The formation energy of crystals of four elements and the search for a given value

Using PBEsol in SIESTA, I calculated the formation energy for one candidate at a time, to find which of 15 crystals of four elements reaches -0.51 eV/atom within 0.10 eV/atom.

The table below lists the volume per atom of each candidate, as known from earlier calculations.

```
candidate	volume per atom (Å³)
Li4Au2SnPb (R3m)	17.56
In2CdSe3S (P1)	27.15
HfSn2Pb3O9 (Cmmm)	13.87
TaNb2VO8 (P2/m)	11.31
Sc2GeTe3Se (Imm2)	26.68
Sr2ZrHfO6 (P4/mmm)	13.91
Ga6SbPSe4 (C2/m)	20.45
Cs4ZnHgCl8 (Pm)	33.08
ZnHg7Te5Se3 (R3m)	32.53
LaCoSO2 (Pmm2)	14.56
SrNbSbS6 (P312)	24.78
Mg3ZnSi2O8 (R-3m)	9.55
LaHfCoAu (Amm2)	20.11
Sr2TaAlO6 (Fm-3m)	11.80
TaAlSe2O2 (Cmmm)	15.40
```

For crystals of four elements, earlier results indicate that the formation energy is mostly higher where the volume per atom is larger. The choice of candidates followed this.

Starting with Sr2TaAlO6, I obtained a formation energy of -3.29 eV/atom.

To bring the value up, the next crystal needed a larger volume per atom. I took ZnHg7Te5Se3, with 32.53 Å³, and the result was -0.19 eV/atom.

This value is too high. A smaller volume per atom was called for, so I chose In2CdSe3S, at 27.15 Å³, which gave -0.58 eV/atom.

This crystal is therefore the one sought, found after three runs.